Out of 9 crystals of three elements, the goal is one with an effective electron mass of 0.042 mₑ, within 0.010 mₑ. Candidates are calculated one after another with PBEsol in VASP.

Earlier calculations give the following minimum direct gaps for the candidates:

```
candidate	structure	minimum direct gap (eV)
BeSiN2	I-42d	3.41
Si5SnC6	C2	1.44
Nb6PbO16	Amm2	2.30
Si2N2O	Imm2	4.75
K3AuO	Pm-3m	0.54
CsSbF6	R-3	5.15
Cd4TeSe3	P-43m	0.41
Sc3In5N8	P-42m	1.18
HfSnO4	Pmmm	1.97
```

Earlier results for crystals of three elements show that those with a larger minimum direct gap mostly have a larger effective electron mass. That is a useful guide when choosing the next candidate.

For Si5SnC6, the first one tried, the effective electron mass is 0.291 mₑ. To bring the value down, the next candidate needs a smaller minimum direct gap. That is Cd4TeSe3, with 0.41 eV, which gives 0.043 mₑ. So this crystal is the one, found after two runs.